### Target band gap among crystals of space group Pm

Calculations with LDA in CP2K were made, one candidate at a time, to find which of 10 crystals of space group Pm had a band gap of 1.9 eV within 0.1 eV. These calculations used structures relaxed previously with PBEsol. Known values of the mean atomic mass for the candidates were as follows:

```
candidate  mean atomic mass (u)
Al3InP4                      40
AlGa2SbN4                    43
Al3InN4                      31
Ge3Sn3N8                     49
Si5GeN8                      23
Al3InAs4                     62
ScAlGa2N4                    33
ScAlB2N4                     19
Al2GaIn                      60
AlGa6InN8                    42
```

The choice was guided by earlier results for crystals of space group Pm, in which a higher mean atomic mass mostly went with a smaller band gap.

The search began with AlGa2SbN4, which gave 0.0 eV. Since the value fell short of the target, ScAlB2N4, with its lower mean atomic mass of 19 u, was taken next, giving 1.9 eV. Its result matched 1.9 eV within the tolerance, which made it the crystal looked for.